# A search over the biaxial strain in the (001) plane for a target volume per atom of Ga2SbAs (P-4m2)

Using the unnamed code at the r2SCAN level, I search for the biaxial strain in the (001) plane that brings the volume per atom of Ga2SbAs (P-4m2) to 26.4 Å³, with a tolerance of 0.1 Å³. Calculations were feasible at -2.4, -1.2, 0, +1.2 and +2.4 % and at no other setting.

I start at -2.4 % and obtain 25.0 Å³. At this point my result was too low. It is known that stretching a crystal usually gives it more volume, so the next setting I chose was -1.2 %, and it yielded 25.4 Å³. Moving on in the same direction to 0 %, since the last step fell short, I find 25.7 Å³. Following a straight line through the last two runs, the target should lie near +2.8 %. The nearest available setting, +2.4 %, gives 26.4 Å³. This matches the target of 26.4 Å³ within the tolerance, so I stopped the search after four runs.